We want the biaxial strain in the (0001) plane at which GeBi4Te7 (P-3m1) has a band gap of 0.472 eV. A deviation of up to 0.002 eV is acceptable. The calculations use LDA in FLEUR. All crystal structures had been optimized with rev-vdW-DF2 before the calculations. The allowed settings are -3, -1.5, 0, +1.5 and +3 %, and no others.

Step 1: run at 0 %. The value is 0.377 eV. The value falls short of the target. We do not yet know the direction of change, so a second run is made at -3 %. The result is 0.478 eV.

The target lies between the results at -3 % and 0 %. So we try -1.5 %, which lies between them. It gives 0.472 eV. The tolerance is met. The search took three runs.

Here are all the runs in a single table. The rows follow the sequence of the work.

| strain (%) | band gap (eV) |
|---|---|
| 0 | 0.377 |
| -3 | 0.478 |
| -1.5 | 0.472 |